Search over pressure for the mean nearest-neighbour distance of Ti4AlCoN2 (P-6m2)

The aim was a mean nearest-neighbour distance of 2.208 Å for Ti4AlCoN2 (P-6m2), with a tolerance of 0.001 Å, reached by varying the pressure. All runs were done in VASP at the PBEsol level. Runs were available for 0, 1.5, 3 and 4.5 GPa, and only for these.

At 0 GPa, the starting point, the result was 2.213 Å.

3 GPa was run next and gave 2.203 Å. It lay on the side indicated by physics, since pressure usually brings the atoms closer together and the value so far had been too high.

A straight line through the last two runs reached the target at about 1.5 GPa. The nearest available setting was 1.5 GPa, which gave 2.208 Å.

With this the target of 2.208 Å was met within the tolerance, and the search stopped.